The question is which biaxial strain in the (0001) plane gives NiO2 (P-3m1) a band gap of 1.58 eV, with a tolerance of 0.01 eV. G0W0@PBE calculations in VASP 6.6.1 settle it. Before these calculations, all structures had been relaxed with PBE+D3(BJ). Runs are restricted to -1, -0.5, 0, +0.5 and +1 %, and the search is confined to these settings.

The first run, at 0 %, gives 1.50 eV. Too low, but the direction is not yet clear from a single run. A second run at +1 % gives 1.43 eV.

A straight line through the last two runs reaches the target at about -1.14 %. The nearest available setting, -1 %, gives 1.58 eV. That result is within the tolerance, and the search stops after three runs.